Calculations with PBE in the unnamed plane-wave code are used to find the share of Ag replaced by Au that brings the formation energy of AgAsO3 (C2/c) to -0.7569 eV/atom, within 0.0050 eV/atom. Calculations are available only at the following settings: 0, 25, 50 and 75 %.

A first run is made at 0 %. It gives -0.8160 eV/atom.

A value that is too low at an extreme setting leaves one direction open. The search moves to 50 %, which gives -0.7551 eV/atom. The target of -0.7569 eV/atom is thus met within the tolerance, and the search stops here.